The question is which of 10 crystals of space group P-3m1 that contain tellurium reaches a lattice parameter a of 4.127 Å, to within 0.040 Å. Each candidate is calculated separately with LDA, using CP2K 2026.2.

The following table shows each candidate with its known mean atomic mass.

```json
[
  {"candidate": "MnZnTe2", "mean atomic mass (u)": 94},
  {"candidate": "InGe2BiTe5", "mean atomic mass (u)": 123},
  {"candidate": "GeBi4Te7", "mean atomic mass (u)": 150},
  {"candidate": "MoTeS", "mean atomic mass (u)": 85},
  {"candidate": "SbAs2Te2S", "mean atomic mass (u)": 93},
  {"candidate": "GaInTe2", "mean atomic mass (u)": 110},
  {"candidate": "CdPb2Te2S", "mean atomic mass (u)": 136},
  {"candidate": "Mo2TeSe3", "mean atomic mass (u)": 93},
  {"candidate": "MgMnTe2", "mean atomic mass (u)": 84},
  {"candidate": "BiTe", "mean atomic mass (u)": 168}
]
```

The choice is guided by earlier results for crystals of space group P-3m1 that contain tellurium. In these, the crystals with a higher mean atomic mass mostly also have a larger lattice parameter a. The first candidate is MnZnTe2. Its lattice parameter a comes out as 4.016 Å. Too low. Following the rule of thumb, we pick GaInTe2, with a higher mean atomic mass of 110 u. The result is 4.145 Å. The result lies within the tolerance around the target, which makes this crystal the answer to the search.